At which strain along [010] under uniaxial stress does Zr4TeO7 (Pmm2) attain a density of 6.00 g/cm³, to within 0.01 g/cm³? This was determined from PBEsol calculations performed with the unnamed code. Calculations are available only at the following settings: -2.4, -1.2, 0, +1.2 and +2.4 %.

The search started at +2.4 % with a result of 5.84 g/cm³. Because stretching a crystal usually lowers its density, a value that is too low indicates on which side the target lies. The next run was therefore made at +1.2 % and yielded 5.90 g/cm³.

The straight line through the last two points meets the target at roughly −0.8 %. We therefore ran −1.2 %, the nearest available setting, and obtained 5.99 g/cm³. This lies within the tolerance of the target value, and the search therefore stops here.